Selecting from films that contain cadmium on the basis of ionisation energy

From a pool of 15 films that contain cadmium, one candidate at a time is calculated with PBEsol in GPAW, with the goal of finding an ionisation energy of 5.27 eV to within 0.06 eV. The mean nearest-neighbour distance of each candidate, known from earlier calculations, is listed below.

```
candidate         crystal structure    film  mean nearest-neighbour distance (Å)
BaCdPF(100)                  P4/nmm   6.4 Å                               2.5437
ZnCd3Se2S2(010)                  Cm   6.2 Å                               2.4212
Cd2TeSe(100)                 P4/nmm   8.3 Å                               2.6195
ZnCd2SeS2(100)                I-4m2   8.1 Å                               2.4070
ZnCdTeSe(11-20)                 R3m   6.4 Å                               2.4951
ZnCdTe2(110)                  I-42d  11.1 Å                               2.6393
Zn2CdO3(110)                 Cmc2_1  10.1 Å                               1.9635
Cd5SeS4(100)                   Imm2   8.3 Å                               2.4788
MgZn2CdS4(11-20)               P3m1   3.9 Å                               2.2840
CaCd2As2(11-20)               P-3m1   4.4 Å                               2.7027
Cd3SeS2(100)                   Imm2   8.4 Å                               2.4883
CdTe(110)               zinc blende  13.8 Å                               2.7682
ZnCdO2(11-20)                   R3m  10.1 Å                               1.9735
MgCdSeS(11-20)                 P3m1   8.3 Å                               2.4575
Cd3TeSeS(11-20)                P3m1   8.7 Å                               2.5647
```

The choice of candidates is guided by the observation, from earlier results for films that contain cadmium, that a larger mean nearest-neighbour distance tends to coincide with a lower ionisation energy. Zn2CdO3(110) is calculated first and gives 5.81 eV. Since the result lies above the target, the next candidate should have a larger mean nearest-neighbour distance. The choice is ZnCdO2(11-20) (1.9735 Å), giving 5.74 eV. With the value too high, a larger mean nearest-neighbour distance is sought, and MgZn2CdS4(11-20) (2.2840 Å) is selected. It returns 6.32 eV. The calculation for MgZn2CdS4(11-20) runs against the rule of thumb, moving away from the target, so the mean nearest-neighbour distance cannot be the only guide. We continue with the remaining candidates. Since the result lies above the target, the next candidate should have a larger mean nearest-neighbour distance. The choice is ZnCdTe2(110) (2.6393 Å), giving 5.22 eV. This crystal thus satisfies the target, and the search ends after four runs in total.